This search runs through 11 crystals of the CsCl type, one PBE calculation in GPAW at a time, until a Debye temperature of 99.9 K, within 7.0 K, turns up. The table below shows the volume per atom of every candidate, taken from earlier calculations.

```
candidate  volume per atom (Å³)
VRu                       13.60
YAu                       23.40
HfRu                      17.12
YAg                       24.13
YCu                       21.10
YZn                       22.81
YMg                       27.41
CaHg                      27.57
HfCo                      15.96
ScRu                      16.52
CsI                       50.89
```

Earlier data on crystals of the CsCl type suggest that the volume per atom and the Debye temperature move apart: a larger volume per atom mostly comes with a lower Debye temperature. The choice of candidates follows this.

The first candidate is YMg, and its Debye temperature comes out at 275.9 K. Too high. We turn to CsI, whose volume per atom is larger at 50.89 Å³, and obtain 101.5 K. This crystal fits the target, and the search finishes after two runs.